### Selecting by shear modulus from a set of crystals that contain ruthenium

Calculations with SevenNet-l3i5 in SevenNet 0.13.0, one candidate at a time, are used to find which of 12 crystals that contain ruthenium has a shear modulus of 73.14 GPa, within 2.00 GPa.

For each candidate, the volume per atom is available from earlier calculations, as listed here.

```
candidate      structure  volume per atom (Å³)
Ru2Re               Cmcm                 14.33
HfRuSi2             Pmma                 15.84
CoRuSi2Sb2           R3m                 17.28
Al4CoNiRu2        I4/mmm                 12.87
V2MnRu            P4/mmm                 12.88
HfRuSi      half-Heusler                 18.24
Sr2RuBiO6           C2/m                 14.75
PtRhRu2           I4/mmm                 14.46
Ru3Sb         Cu3Au type                 15.21
Ca2TiRuO6         P4/mmm                 11.89
KGdRu2O6          P4/mmm                 12.37
Co2NiRu3          P4/mmm                 12.07
```

Earlier calculations on crystals that contain ruthenium show that the shear modulus mostly decreases as the volume per atom increases. This rule, which we apply only to crystals that contain ruthenium, guides the choice.

A calculation for Al4CoNiRu2 comes first and yields 62.03 GPa. This is too low, so we turn to a crystal with a smaller volume per atom: Ca2TiRuO6, with 11.89 Å³. It gives 73.54 GPa. The result fits the target of 73.14 GPa, so this is the crystal we wanted. In all, the search took two runs.